## Finding the volume per atom that gives AuBi (rock salt) a target pressure

We search for the volume per atom that sets the pressure of AuBi (rock salt) to -2.9 GPa within 0.3 GPa. Each run uses PBEsol in the unnamed code. Calculations are available only at 23.805, 24.301, 25.293 and 25.789 Å³.

Our first run uses 24.301 Å³ and returns 1.9 GPa. The result to date is too high. The next step follows from the fact that a smaller volume means a higher pressure. Setting 25.789 Å³ gives -3.0 GPa. It matches -2.9 GPa within the tolerance. The search ends after two runs.